For Ta2Nb3V2C7 (R3m), the volume per atom should reach 10.592 Å³, within 0.007 Å³. The task is to find the strain along [0001] under uniaxial stress at which this happens. Each run is an r2SCAN calculation in VASP. We were limited to runs at -3, -2, -1 and 0 %.

The search begins at -3 %. Here the result is 10.449 Å³.

So far the result is too low. Since stretching a crystal usually gives it more volume, the next setting should be -1 %. The run with -1 % gives 10.546 Å³.

The last two runs define a straight line. This line reaches the target at roughly -0.1 %. The run at the nearest setting, 0 %, gives 10.594 Å³.

This is within the tolerance. The search is complete.

The next table summarizes the runs. Each row is one run, in the order it was made.

| strain (%) | volume per atom (Å³) |
|---|---|
| -3 | 10.449 |
| -1 | 10.546 |
| 0 | 10.594 |